Which biaxial strain in the (001) plane brings the density of In3SbAsP (Imm2) to 5.415 g/cm³? We accept anything within 0.005 g/cm³. To find out, we run PBEsol+D3 in SIESTA 5.4.2. Nothing between the listed points is computed. The available settings are -0.75, 0, +0.75 and +1.5 %.

Start with +1.5 %. The value comes out at 5.390 g/cm³.

The value came out too low. What we know is that stretching a crystal usually lowers its density. So +0.75 % is the sensible next step. It gives 5.415 g/cm³.

This is close enough to 5.415 g/cm³. We are done, after two runs.